### Finding a crystal with a wanted minimum direct gap among crystals that contain scandium

Using BLYP in SIESTA, we will calculate the minimum direct gap of 11 crystals that contain scandium one by one until we find one at 3.1 eV, allowing a deviation of 0.1 eV.

The table below collects the formation energy for all candidates, known from earlier calculations.

| candidate | structure | formation energy (eV/atom) |
|---|---|---|
| ScInN2 | Cm | -0.915 |
| ScTaPd2Ge2 | R3m | -0.536 |
| ScAl2GaN4 | Pm | -1.446 |
| Sc4AlN5 | R-3m | -2.017 |
| ScTaPd2Sn2 | R3m | -0.482 |
| Sc3BiO6 | R3 | -3.072 |
| Ca2ScNbO6 | P4/mmm | -3.243 |
| ScTaO4 | P2/c | -3.516 |
| ScTaPd2Pb2 | R3m | -0.267 |
| ScGa2BiO6 | R3 | -2.023 |
| ScTaPd2Si2 | R3m | -0.549 |

For crystals that contain scandium, earlier results show a common pattern: when the formation energy is higher, the minimum direct gap is mostly smaller. Let's use that to pick candidates.

1. The first candidate is ScTaPd2Ge2, and its minimum direct gap comes out as 1.2 eV.
2. That falls short, so the next candidate is Sc3BiO6, with a lower formation energy of -3.072 eV/atom. Its result is 3.1 eV.

This crystal matches the target, which ends the search after two runs.